# Searching films that contain scandium for a given ionisation energy

Among 13 films that contain scandium I want to find one with an ionisation energy of 7.20 eV, within 0.20 eV. The ionisation energy is computed with PBEsol in GPAW 26.7.0 for one candidate after another. The table below lists the band gap of every candidate, taken from earlier calculations.

```
candidate           crystal structure                     film  band gap (eV)
Sc2Al3B5N10(11-20)                  –   7 Å, Sc at the surface           1.77
LiScS2(11-20)                   P-6m2                    8.7 Å           1.51
Sc2BiBrO4(101)                      –    7 Å, O at the surface           2.81
Sc2O3(0001)                     P-3m1                    5.6 Å           3.93
LuScNi2Sb2(11-20)                 R3m                    4.3 Å           0.30
Sc2TeSeO(11-20)                   R3m                    5.5 Å           1.33
Sc2AlN3(010)                     C2/c                   13.9 Å           0.40
ScTaO4(100)                     I-4m2                    5.9 Å           2.23
ScAlN2(11-20)                    P3m1                    5.0 Å           1.76
Sc2TaNbO8(001)                   Immm                   10.3 Å           2.05
ScAlIn2As4(11-20)                P3m1                   10.6 Å           1.14
Sc2Al8O15(0001)                     –  11 Å, Sc at the surface           1.98
ScAgS2(11-20)                     R3m                    7.4 Å           1.62
```

I rely on a pattern seen earlier for films that contain scandium: those with a larger band gap mostly show a higher ionisation energy. My first choice is LuScNi2Sb2(11-20), with a result of 3.73 eV. The value falls short, so I look for a larger band gap and pick Sc2BiBrO4(101), at 2.81 eV. Its result is 5.49 eV. Too low, then. I move to Sc2O3(0001), whose band gap is larger at 3.93 eV, and get 7.12 eV. That is within the tolerance, so this is the crystal I was looking for.